**Finding the share of Sn replaced by Si at which Sn (I4_1/amd) reached a chosen density**

Our goal was a density of 6.61 g/cm³, within 0.20 g/cm³, for Sn (I4_1/amd). The question was which share of Sn replaced by Si gave this, and we found out by calculation with PBEsol in VASP. We restricted ourselves to 0, 25, 62.5, 75 and 100 %, because no calculations could be carried out at any other setting.

As a starting point we chose 0 %. The result was 7.32 g/cm³.

We had started at one end of the range, and the result there was already too high. Because no setting lay further out on that side, the search could only continue in the other direction. The next run used 25 % and returned 6.63 g/cm³. This was within the tolerance, so the search stopped here.